There are 13 candidates, all of them crystals that contain calcium. We want one with a density of 5.6 g/cm³, accurate to 0.1 g/cm³. The calculations use rVV10, run in the unnamed plane-wave code. The mean atomic mass of each candidate is already known. It is listed below.

| candidate | structure | mean atomic mass (u) |
|---|---|---|
| Ca2Al2Se5 | P-3m1 | 59 |
| Ca2GeSnF8 | P4mm | 35 |
| CaB6 | Pm-3m | 15 |
| Ca2Bi2Te5 | P-3m1 | 126 |
| CsCaLiF4 | P4/mmm | 37 |
| CaCdPF | P4/nmm | 51 |
| CaCl2O4 | Ccce | 25 |
| Ca2CuOsO6 | Fm-3m | 43 |
| CaSnO2 | P4mm | 48 |
| CaO | rock salt | 28 |
| CaH6C2 | P2_1/c | 8 |
| SrCaZrSnO6 | F-43m | 43 |
| CaAlSiH | P3m1 | 24 |

For crystals that contain calcium, earlier results link the mean atomic mass to the density. A higher mean atomic mass mostly comes with a higher density. The search follows this trend.

The search begins with CaH6C2, which gives 1.4 g/cm³. That value is too low. A higher mean atomic mass should help, so we try Ca2Bi2Te5 (126 u). The result is 5.8 g/cm³. This is too high. So we choose a crystal with a lower mean atomic mass: Ca2Al2Se5, with 59 u. It gives 3.7 g/cm³. Step one is to fix the range. By the search rule and the results so far, the mean atomic mass of the wanted crystal lies between 59 u and 126 u. Step two is to compare the untried candidates with this range. No candidate falls within it. The closest result stays with Ca2Bi2Te5, at 5.8 g/cm³.